### Search among crystals of space group P3m1 for a set mean nearest-neighbour distance

Task: find which of 12 crystals of space group P3m1 has a mean nearest-neighbour distance of 2.39 Å, within 0.02 Å. The mean nearest-neighbour distance is calculated for one candidate at a time, with LDA in VASP.

The search starts from the known mean atomic mass of each crystal, listed here.

| candidate | mean atomic mass (u) |
|---|---|
| NbSi2C3 | 30.85 |
| ZnPbTeSe | 119.79 |
| Al3Ga5Sb5N3 | 67.52 |
| Ga6As5P | 68.66 |
| CuI | 95.22 |
| MnSiSb2 | 81.64 |
| MgMn2BiSb | 92.98 |
| ZrHfCN | 73.93 |
| Zr3HfAl2C2 | 66.27 |
| Ni2Cu11Ag3 | 71.25 |
| Al3Ga3Sb5P | 77.49 |
| InNiAg | 93.79 |

Earlier results for crystals of space group P3m1 show that a higher mean atomic mass mostly goes with a larger mean nearest-neighbour distance. This guides the choice.

1. Al3Ga3Sb5P is calculated first and gives 2.56 Å.
2. Too high, so we look for a lower mean atomic mass. Al3Ga5Sb5N3 has 67.52 u. It gives 2.25 Å.
3. Linear estimate from the last two results: mean atomic mass near 72.02 u. Closest remaining candidate: Ni2Cu11Ag3, at 71.25 u. Result: 2.49 Å.
4. Above target. Next candidate: Ga6As5P, whose mean atomic mass is lower at 68.66 u. Result: 2.40 Å.

That matches the target of 2.39 Å. This is the crystal sought.